Band gap across crystals that contain lutetium: search for a target value

Among 8 crystals that contain lutetium, we look for one whose band gap equals 5.429 eV, within 0.200 eV, calculating one candidate after another with rSCAN in GPAW. All calculations use structures relaxed beforehand with PBEsol.

The table below lists the known mean atomic mass for every candidate.

```
candidate          mean atomic mass (u)
LaLuO3 (P3m1)                     72.38
LiLu2Pt (Heusler)                137.99
BaLu2Hf (P-6m2)                  166.44
NaLiLu2O4 (I-4m2)                 55.48
LuAlO3 (R3c)                      49.99
LuYSi2O7 (C2)                     39.28
LuScBiP (P2/m)                   114.97
BaLu2Zr (P-6m2)                  144.62
```

For crystals that contain lutetium, earlier results indicate that the mean atomic mass and the band gap mostly move in opposite directions. The search therefore picks candidates by their mean atomic mass.

We start with LuScBiP, which gives 0.000 eV. The result lies below the target. We move to a lower mean atomic mass and take LuYSi2O7 (39.28 u), which yields 5.423 eV. This meets the target of 5.429 eV, and the search stops after two runs.